At which biaxial strain in the (110) plane does the minimum optical phonon frequency of LiAlSi (half-Heusler) reach 322.66 cm⁻¹? A deviation of 1.00 cm⁻¹ is allowed. The runs use PBEsol in ABINIT. The settings at which a calculation may be performed are restricted to -2, -1, 0, +1 and +2 %.

At 0 %, the first run yields 344.52 cm⁻¹. The value is too high. With one run, the direction is open. A second run at -1 % yields 346.37 cm⁻¹. The result got worse. The search turns around to +1 %. The value there is 333.08 cm⁻¹. The last two runs give a straight line. That line hits the target at roughly +2.6 %. So the next run is at +2 %. It yields 322.02 cm⁻¹. This result is within the tolerance. In total the search used four runs.